## Matching a target maximum zone-centre phonon frequency without LO shift within crystals of the CsCl type

The aim is to find, among 10 crystals of the CsCl type, a crystal whose maximum zone-centre phonon frequency without LO shift is within 7.00 cm⁻¹ of 352.02 cm⁻¹. Each candidate is calculated in turn with LDA in SIESTA 5.4.2.

From earlier calculations, the candidates have the following volumes per atom.

```
candidate,volume per atom (Å³)
ZrRh,16.885
NbCu,14.334
MgAg,17.072
AlCo,10.905
ZnCo,10.915
AuW,16.059
NiB,7.574
AlNi,11.385
AlRu,12.919
TiRu,13.890
```

Previous results for crystals of the CsCl type link a larger volume per atom mostly to a lower maximum zone-centre phonon frequency without LO shift, and the choice is based on this. For the first candidate, ZrRh, the maximum zone-centre phonon frequency without LO shift is 170.66 cm⁻¹. Being too low, the result calls for a smaller volume per atom. AlCo, with 10.905 Å³, gives 351.45 cm⁻¹. This is the crystal sought, and the search ends.